### Finding the shear strain between [1-100] and [11-20] at which MgI2 (CdI2 type) reaches a given mean nearest-neighbour distance

The mean nearest-neighbour distance of MgI2 (CdI2 type) depends on the shear strain between [1-100] and [11-20]. We seek the setting that gives 2.894 Å, within 0.001 Å, using calculations with PBE+D3(BJ) in VASP. The admissible settings for a run are 0, +1.12, +2.25 and +3.38 %. No other values can be treated.

A first calculation at 0 % gives a value of 2.910 Å. The first run was made at the extreme setting, and the value obtained is too high. Only settings on one side remain, so +1.12 % is taken next. It gives 2.902 Å. A straight line through the last two runs reaches the target at about +2.2 %. The nearest available setting is +2.25 %, which gives 2.895 Å. This agrees with the target within the tolerance, and the search concludes.